A search among crystals of space group P-3m1 that contain fluorine for a given band gap

Which of 13 crystals of space group P-3m1 that contain fluorine has a band gap of 6.195 eV, within 0.300 eV? The band gap is calculated for one candidate at a time with r2SCAN in VASP. Earlier calculations give the mean nearest-neighbour distance for each candidate. They are listed below.

| candidate | mean nearest-neighbour distance (Å) |
|---|---|
| Ag8OF3 | 2.38 |
| RbKZrF6 | 2.19 |
| Ca2AsF | 2.86 |
| Ca2PF | 2.80 |
| K2TiF6 | 2.08 |
| CsRbZrF6 | 2.24 |
| K2SnF6 | 2.15 |
| K3Mg2CdF9 | 2.17 |
| Cs2TiF6 | 2.16 |
| Ca2NF | 2.44 |
| Ba2NF | 2.77 |
| Cd2NF | 2.39 |
| Cs2PtF6 | 2.22 |

Earlier results on crystals of space group P-3m1 that contain fluorine give a trend. Where the mean nearest-neighbour distance is larger, the band gap is mostly smaller. The choice of candidate follows it.

The first calculation, for Ca2AsF, gives 0.374 eV. This is below the target. A candidate with a smaller mean nearest-neighbour distance is needed, and Ag8OF3 (2.38 Å) is chosen. It gives 0.000 eV. Ag8OF3 moved the result the wrong way despite its mean nearest-neighbour distance. The mean nearest-neighbour distance does not decide everything. The search continues. Since the value lies below the target, the search moves to a smaller mean nearest-neighbour distance and takes K2SnF6 (2.15 Å), which yields 6.321 eV. This crystal meets the target of 6.195 eV. The search stops here.